To find which of 13 crystals that contain magnesium reaches a minimum direct gap of 3.993 eV (within 0.100 eV), candidates were run one by one with PBEsol in CP2K 2026.2.

Earlier calculations give the mean nearest-neighbour distance for every candidate, as listed below.

```
candidate            mean nearest-neighbour distance (Å)
MgZn2Te3 (I-4m2)                                   2.677
MgZn4SeS4 (R3m)                                    2.361
K2MgH4 (I4/mmm)                                    2.169
BaMg2As2 (P-3m1)                                   2.847
MgHfN2 (R-3m)                                      2.214
MgZnTe2 (P-4m2)                                    2.702
CaMgC2O6 (R-3)                                     1.487
Mg2GeO4 (spinel)                                   1.892
BaNa2MgP2O8 (P-3m1)                                1.798
Mg2GeSnO6 (R3)                                     1.981
Mg2PI (R-3m)                                       2.765
MgZn3F8 (Immm)                                     2.014
MgO2 (R-3m)                                        1.691
```

Earlier results for crystals that contain magnesium show that those with a larger mean nearest-neighbour distance mostly have a smaller minimum direct gap. This guides the choice of candidates.

1. Run 1: BaNa2MgP2O8, with 4.781 eV.
2. The value is above target. A larger mean nearest-neighbour distance should help, so MgZn3F8 (mean nearest-neighbour distance 2.014 Å) was run next and gives 3.982 eV.

Since this crystal fits, the search stops after two runs.